**On the share of Ge replaced by Si needed for a given formation energy in ZnGeN2 (Pna2_1)**

Which share of Ge replaced by Si gives ZnGeN2 (Pna2_1) a formation energy of −0.54 eV/atom, within 0.03 eV/atom, is determined here by calculations with MACE-MPA-0 in MACE. Runs could be performed at 0, 25, 50, 75 and 100 % and at no other settings.

A first calculation at 0 % gives −0.25 eV/atom. With the first run placed at the extreme end of the range and its result too high, the search could only move in one direction. 25 % was therefore tried next, giving −0.40 eV/atom. Drawing a straight line through the last two results puts the target near 48 %, so the next run is at 50 %, the closest setting available. It gives −0.55 eV/atom. The result falls within the tolerance, which concluded the search.